**Mean nearest-neighbour distance of SiGeO4 (Cmmm) as a function of strain along [100] under uniaxial stress**

This search varies the strain along [100] under uniaxial stress for SiGeO4 (Cmmm). The target is a mean nearest-neighbour distance of 1.7918 Å, give or take 0.0020 Å. The calculations use r2SCAN in the unnamed code. Runs are possible only at -2.4, -1.2, 0, +1.2 and +2.4 %.

We start at 0 %. The result is 1.8031 Å. The value so far is too high. We know that stretching a crystal usually moves its atoms apart. This points to −1.2 % as the next setting. It gives 1.7928 Å. The tolerance is met, so the search ends. It took two runs in total.